This run series determines the biaxial strain in the (0001) plane at which the band gap of CsGeCl3 (R3m) reaches 2.37 eV, within 0.01 eV. Each run is an r2SCAN calculation in VASP. The structures used here come from a prior relaxation with PBE. Calculations are restricted to the settings -1.5, -0.75, 0, +0.75 and +1.5 %.

The search starts at 0 %. The result is 2.42 eV. The first value exceeds the target. To find the direction, a second run is made at +1.5 %. Its result is 2.55 eV. The last two results define a straight line. This line meets the target at about −0.58 %. The next run uses the nearest setting, −0.75 %, and gives 2.37 eV. The result is close enough to the target. The search finishes after three runs.